The search looks for the biaxial strain in the (0001) plane that brings the in-plane stress of CoNiPt2 (P3m1) to 9.20 GPa within 1.00 GPa, using PBEsol calculations in GPAW 26.7.0. Calculations can be run at -3, -1.5, +1.5 and +3 % and at no other settings.

Starting at +1.5 %, the result is 6.19 GPa.

It is known that more stretching needs more tensile stress. As the value so far is too low, +3 % is chosen next and yields 11.03 GPa. The results for +1.5 % and +3 % bracket 9.20 GPa, and no setting lies between them. Both miss the tolerance. +3 % is the closer, at 11.03 GPa. A straight line through the two results crosses the target at about +2.4 %.